I looked for a crystal among 11 crystals of space group P2/m with a band gap of 2.5 eV, give or take 0.1 eV. Each candidate was calculated in turn with PBE in CP2K 2026.2. From earlier calculations I have the mean nearest-neighbour distance for every candidate:

| candidate | mean nearest-neighbour distance (Å) |
|---|---|
| SrCuF3 | 2.0440 |
| CrMoC2S2 | 2.0575 |
| Ti3TaAl6Ni2 | 2.5827 |
| TiNb2Re | 2.7260 |
| YSc2AlN4 | 2.2313 |
| Ti2RuMo | 2.6130 |
| Zr3SiO8 | 1.9684 |
| YSc2GaN4 | 2.2376 |
| YSc2InN4 | 2.2998 |
| YAl2InN4 | 2.1556 |
| TaMo7 | 2.7360 |

The choice follows a trend seen earlier among crystals of space group P2/m, where a larger mean nearest-neighbour distance mostly goes with a smaller band gap.

First candidate: YSc2AlN4, with 0.3 eV. Since the result is below the target, I picked SrCuF3, with a smaller mean nearest-neighbour distance of 2.0440 Å. Its result is 2.3 eV. Too low. I moved to Zr3SiO8, whose mean nearest-neighbour distance is smaller at 1.9684 Å, and got 2.5 eV. This is the crystal I was looking for, so the search ends here.